Among 12 crystals that contain zirconium, the aim was to find one with a formation energy of -1.88 eV/atom, within 0.10 eV/atom. Each candidate was calculated separately with r2SCAN in VASP 6.6.1.

Before the search, the mean nearest-neighbour distance of each candidate was collected from earlier calculations:

| candidate | structure | mean nearest-neighbour distance (Å) |
|---|---|---|
| Zr2HfW3N6 | P3 | 2.0981 |
| Zr2NiPtSi4 | Cmc2_1 | 2.4944 |
| Zr3As4 | I-43d | 2.7884 |
| ZrTiN2 | P3m1 | 2.1951 |
| Zr7HfC6N2 | C2/m | 2.3158 |
| Zr2Ni | I4/mcm | 2.7073 |
| BaSrZrTiO6 | Pmm2 | 2.1200 |
| ZrSnTe4 | Cmmm | 2.8928 |
| Zr3HfRe8 | P3m1 | 2.7414 |
| ZrHfW2C4 | C2/m | 2.2184 |
| ZrPdSi | half-Heusler | 2.6314 |
| Y2Zr2O7 | Fd-3m | 2.1347 |

Earlier results for crystals that contain zirconium showed that those with a larger mean nearest-neighbour distance mostly had a higher formation energy, and this was used to guide the choice of candidates.

The first calculation was for ZrPdSi, and the result was -0.85 eV/atom. The value was too high. The next candidate therefore had a smaller mean nearest-neighbour distance: Zr7HfC6N2, with 2.3158 Å, which gave -1.36 eV/atom. To bring the value down, a candidate with a smaller mean nearest-neighbour distance was needed. The choice was ZrTiN2, at 2.1951 Å, and its result was -1.93 eV/atom. This matched the target of -1.88 eV/atom, and the search was stopped.